To find which of 13 crystals of space group Pmn2_1 came to a maximum zone-centre phonon frequency without LO shift of 607 cm⁻¹, within 40 cm⁻¹, candidates were calculated singly in VASP with PBE. The mean atomic mass was already known for each candidate and is listed below.

| candidate | mean atomic mass (u) |
|---|---|
| Mo2AsP | 74.45 |
| ZrTiPt2Si2 | 97.57 |
| Zn2SeS | 60.45 |
| GaInP2 | 61.62 |
| In2PCl | 74.02 |
| Ga2PCl | 51.47 |
| ScNbB2 | 39.87 |
| Al2PCl | 30.10 |
| LiAgH2 | 29.21 |
| HfWO5 | 63.19 |
| FePCl | 40.76 |
| YHO2 | 30.48 |
| Li3BiO4 | 36.72 |

For crystals of space group Pmn2_1, earlier results indicated that the maximum zone-centre phonon frequency without LO shift was mostly lower where the mean atomic mass was higher. This rule guided the search.

FePCl was calculated first. Its maximum zone-centre phonon frequency without LO shift was 492 cm⁻¹.

Since the value fell short of the target, the next candidate was Li3BiO4, with a lower mean atomic mass of 36.72 u. Its result was 612 cm⁻¹.

The search ended here, since this was the crystal that had been sought.